Using VASP 6.6.1 with PBE, we search for the thickness of a film with (001) faces that gives TiGe2 (Fddd) a density of states near the Fermi level of 0.73 states/eV per atom, accepting any result within 0.02 states/eV per atom of this value. Runs are available at 6.6, 8.8, 11 and 13.2 Å and at no other setting.

The search opens with a run at 11 Å, which gives 0.76 states/eV per atom.

Since the value is too high and a single point cannot indicate which way to proceed, a second run at 6.6 Å follows. It gives 1.08 states/eV per atom.

The direction of the last step proved wrong, so a run on the other side, at 13.2 Å, follows. It gives 0.72 states/eV per atom.

This lies within the tolerance around the target of 0.73 states/eV per atom, so the search ends here after three runs.